## Choosing the pressure that gives Rb2KNb3O9 (P3m1) a target minimum direct gap

In this exercise we ask at which pressure the minimum direct gap of Rb2KNb3O9 (P3m1) reaches 2.635 eV, within 0.020 eV. We answer it with r2SCAN calculations in VASP 6.6.1. Keep in mind that results can be obtained for 0, 3, 6 and 12 GPa only, so those are the settings we can check.

At 0 GPa, the first calculation gives 3.100 eV. We began at one end of the range and got a value above the target. The search can only continue in one direction now. Trying 6 GPa gives 2.827 eV. A linear estimate from the last two runs puts the target at roughly 10.2 GPa. The nearest setting we can use is 12 GPa, which gives 2.639 eV. The result falls within the tolerance, so the search is finished after three runs.